Crystals that contain phosphorus: screening by density

For 11 crystals that contain phosphorus, the density is not yet known. The crystal that reaches 2.5 g/cm³, within 0.2 g/cm³, is located by calculating the candidates successively with PBEsol in VASP.

The mean atomic mass is already known for each candidate and is listed below:

| candidate | structure | mean atomic mass (u) |
|---|---|---|
| Mg2SnPBr3 | P4/mmm | 62.57 |
| Cd4SiGe3As4P4 | P1 | 69.95 |
| In5AsP4 | Cm | 77.29 |
| Mg3Sb2P4 | P-43m | 48.93 |
| Ta2P3 | Pnma | 90.96 |
| Lu4As3P | Pm-3m | 119.45 |
| Al2In3Sb4P | R3m | 91.64 |
| Mn3P4 | Immm | 41.24 |
| Mg6P3Br2Cl | R32 | 36.17 |
| BeSnP2 | I-42d | 47.42 |
| AlIn3P4 | Cm | 61.92 |

The selection is guided by a trend found earlier for crystals that contain phosphorus: those with a higher mean atomic mass tend to have a higher density.

For In5AsP4, the first candidate, the calculation yields 4.9 g/cm³. Being too high, this result points to a crystal with a lower mean atomic mass. The choice falls on BeSnP2 (47.42 u), which yields 4.0 g/cm³. The value lies above the target. The search therefore turns to Mg6P3Br2Cl, whose mean atomic mass of 36.17 u is lower, and obtains 2.5 g/cm³. Its value lies within the tolerance, and this crystal is accordingly the one that was sought. The search required three runs.